The density of Si2SnC (Pmm2) depends on the pressure. Runs with r2SCAN in GPAW are used to find where it comes to 4.621 g/cm³, within 0.020 g/cm³. Runs can only be done at 0, 1.5, 3 and 4.5 GPa. Nothing in between is available.

The first run, at 0 GPa, gives 4.481 g/cm³. We know that pressure raises the density. With the value so far too low, the next setting to try is 3 GPa. It gives 4.725 g/cm³. A straight line through the last two runs reaches the target at about 1.7 GPa. The nearest available setting is 1.5 GPa, which gives 4.620 g/cm³. That is close enough to the target of 4.621 g/cm³, so the search stops here after three runs.

All runs from this section appear below in the order of calculation.

| pressure (GPa) | density (g/cm³) |
|---|---|
| 0 | 4.481 |
| 3 | 4.725 |
| 1.5 | 4.620 |